### Which biaxial strain in the (001) plane gives CoPd2RuSi8 (P4mm) the wanted mean nearest-neighbour distance

The goal is the biaxial strain in the (001) plane that brings the mean nearest-neighbour distance of CoPd2RuSi8 (P4mm) to 2.3848 Å, with a tolerance of 0.0008 Å. The runs use PBEsol in Quantum ESPRESSO. We can run calculations only at -3, -1.5, 0, +1.5 and +3 %.

A first run at 0 % returns 2.3874 Å.

Because stretching a crystal usually moves its atoms apart, a result that is too high points to -1.5 % as the next setting. That run gives 2.3848 Å. With the result inside the tolerance around the target of 2.3848 Å, the search finishes after two runs.